**Finding the strain along [001] under uniaxial stress that gives WP2 (C2/m) the wanted density**

We seek the strain along [001] under uniaxial stress at which WP2 (C2/m) attains a density of 9.055 g/cm³ to within 0.006 g/cm³, determining it through PBE calculations in CP2K. It should be kept in mind that the available settings are limited to 0, +1, +2 and +3 %.

The search begins at 0 %, where the result is 9.172 g/cm³. The result so far was too high, and since stretching a crystal usually lowers its density, the next run used +2 %, which gave 9.095 g/cm³. Drawing a straight line through the last two points suggests roughly +3.0 %, so the run is made at the nearest setting, +3 %, which yields 9.053 g/cm³. This value is within the tolerance of the target, so no further runs were needed, and the search was complete after three runs.